Finding the strain along the line at right angles to a shortest lattice vector under uniaxial stress that sets the electron affinity of GeS2 (single layer)

Worked exercise: using r2SCAN in VASP, determine the strain along the line at right angles to a shortest lattice vector under uniaxial stress for which the electron affinity of GeS2 (single layer) equals 4.108 eV to within 0.030 eV. The settings at which a run can be made are -1.5, 0, +1.5 and +3 %, and none besides.

A first calculation at 0 % yields 4.040 eV.

We are below the target, but with only one point we cannot say which way to move. A run at -1.5 % gives 3.942 eV.

A linear estimate from the last two runs puts the target at roughly +1.0 %. The nearest setting we can use is +1.5 %, and there the result is 4.211 eV.

Between 0 % and +1.5 % there are no further settings, and although their results straddle 4.108 eV, neither is close enough. We report 0 % as the closest, at 4.040 eV. Drawing a straight line between the two results, the target would be met at about +0.6 %.